# Selection from crystals of space group Cmmm by formation energy

Among 15 crystals of space group Cmmm, a crystal with a formation energy of -1.67 eV/atom, within 0.07 eV/atom, was sought. The formation energy was calculated for one candidate at a time with AM05 in SIESTA 5.4.2.

For each candidate, the volume per atom is available from earlier calculations and is given in the following table.

```
candidate  volume per atom (Å³)
SrLa                       41.8
NbSeO                      16.4
AlIn3Au2                   22.0
NbSO                       15.2
ZnCd3Se4                   21.5
WGeO4                      10.5
ZnCd3Te4                   26.0
AlIn3Pt2                   20.6
Zr2InNiAu                  18.4
ZnCd3O4                    12.2
Mg3ZnO4                     9.6
Cd2PbS3                    24.6
AgMo                       15.8
ZnCd3S4                    18.9
TaBiS4                     24.4
```

Among crystals of space group Cmmm, a larger volume per atom has mostly gone with a higher formation energy in earlier results, and the selection was made accordingly.

The first candidate is ZnCd3Se4, with a formation energy of -0.44 eV/atom. The result is too high. The next candidate, Mg3ZnO4, has a smaller volume per atom (9.6 Å³) and gives -2.43 eV/atom. The linear estimate from the last two results is a volume per atom of about 14.1 Å³. The closest remaining candidate is NbSO, with 15.2 Å³, and it yields -1.70 eV/atom. With this result within the tolerance, the search is complete. It required three runs.